We look for the pressure at which CoCu5Sn2 (Pmm2) has a volume per atom of 13.7 Å³ (to within 0.1 Å³), using PBE in the unnamed plane-wave code. Runs can be performed at 0, 2.5, 5 and 10 GPa, but not at any intermediate setting.

Our first run is at 0 GPa and gives 14.2 Å³. So far the value is too high. We know that pressure lowers the volume per atom, so the search continues with 2.5 GPa and obtains 13.9 Å³.

The last two runs suggest, on a straight line, a setting of about 4.2 GPa. We use 5 GPa and get 13.7 Å³. This matches the target of 13.7 Å³ within the tolerance, so the search ends.

For reference, all of these runs are collected below in the order they were carried out.

```
pressure (GPa),volume per atom (Å³)
0,14.2
2.5,13.9
5,13.7
```